Using PBEsol in VASP 6.6.1, we vary the biaxial strain in the (111) plane for InP (zinc blende) until its mean nearest-neighbour distance comes to 2.5487 Å, within 0.0009 Å. We can run the calculations at -1, 0, +1 and +2 %, and at no other settings.

Our first run is at 0 %. It yields 2.5457 Å. So far the result is too low, and stretching a crystal usually moves its atoms apart. That points to +1 % as the next setting. It gives 2.5484 Å. This is within the tolerance, so the search ends here.